This section determines the biaxial strain in the (001) plane at which Ga7SbAs6 (I-4m2) attains an in-plane stress of −0.7 GPa, within 0.2 GPa, using PET-OMat-S calculations carried out in UPET. Calculations are available at -1.6, -0.8, +0.8 and +1.6 % and at no other settings.

The first run, at +1.6 %, gives 1.4 GPa. With the current result too high, the next step follows from the fact that more stretching needs more tensile stress. That step is +0.8 %, and its value is 0.7 GPa. A linear estimate from the last two results puts the target near −0.80 %. The closest setting that can be used is −0.8 %, where the result is −0.8 GPa. With this result inside the tolerance, the search stops here, having taken three runs.